The exercise asked at which pressure the maximum atomic spin moment of ScNbFe4 (P-6m2) reached 1.892 μB, within 0.008 μB. Calculations with PBE in CP2K 2026.2 were used to answer it. Only 0, 2.5, 5 and 7.5 GPa were open to calculation, so the answer had to be chosen from among these values.

The search started with a run at 0 GPa, which gave 1.990 μB. With the first run at the end of the available range and its result too high, every remaining candidate lay on one side. We took 2.5 GPa next and obtained 1.938 μB.

The linear estimate from the last two runs was about 4.7 GPa. The closest setting available was 5 GPa, and it gave 1.888 μB. With the result inside the tolerance around the target of 1.892 μB, the search finished after three runs.